**Matching a chosen density among crystals of space group I4/mmm: a worked exercise**

Our target is a density of 4.970 g/cm³, with a tolerance of 0.300 g/cm³. The candidates are 14 crystals of space group I4/mmm. We compute their densities one by one with PBEsol in VASP.

The following table lists the mean atomic mass of each candidate, which is known beforehand.

| candidate | mean atomic mass (u) |
|---|---|
| Al5Ni4 | 41 |
| Ta2VC3 | 75 |
| NaAgO | 49 |
| CrSi2 | 36 |
| ScCu3 | 59 |
| Ni3Ru4 | 83 |
| V4Zn5 | 59 |
| Ag2Te | 114 |
| InCu2 | 81 |
| Y2BiO2 | 84 |
| La2AuO4 | 77 |
| TiSi2 | 35 |
| Ca2Cu6P5 | 47 |
| Pt5Rh3 | 161 |

For crystals of space group I4/mmm, earlier results link the mean atomic mass to the density. A higher mean atomic mass mostly comes with a higher density. The search follows this trend. The search begins with Ni3Ru4, which gives 11.296 g/cm³. We are above the target. We therefore move to a lower mean atomic mass. The candidate TiSi2 has 35 u and gives 4.136 g/cm³. A straight line through the last two results puts the target at a mean atomic mass of about 41 u. Of the remaining crystals, Al5Ni4 comes nearest, with 41 u. It gives 5.487 g/cm³. Too high. Next comes CrSi2, with a lower mean atomic mass of 36 u. It yields 5.155 g/cm³. The tolerance is met. We have found the crystal after four runs.